Selection by work function among films that contain cadmium

The work function of 8 films that contain cadmium is calculated one candidate at a time, with WC in SIESTA, until one comes within 0.040 eV of 4.493 eV.

The mean nearest-neighbour distance of each candidate, known from earlier calculations, is listed in the following table.

```
candidate                            film  mean nearest-neighbour distance (Å)
Mg6CdAu(0001)     10 Å, Au at the surface                                 2.95
CaCd3Ag2Au6(110)   7 Å, Ag at the surface                                 2.85
CaMg2Cd3Au6(110)   7 Å, Mg at the surface                                 2.87
Mg6CdPb(0001)     10 Å, Pb at the surface                                 3.09
Mg3Cd(0001)       10 Å, Cd at the surface                                 3.10
CaIn2Cd3Au6(110)   7 Å, In at the surface                                 2.91
CaCdAu2(110)       7 Å, Ca at the surface                                 2.92
Mg6CdPd(0001)     10 Å, Pd at the surface                                 2.90
```

For films that contain cadmium, a larger mean nearest-neighbour distance has in earlier results usually been accompanied by a smaller work function. The next candidate was selected accordingly.

CaCdAu2(110) is calculated first and gives 3.407 eV. To raise the result, a candidate with a smaller mean nearest-neighbour distance is selected: CaCd3Ag2Au6(110) (2.85 Å), giving 4.510 eV. As the result lies within the tolerance, the search ended with this crystal.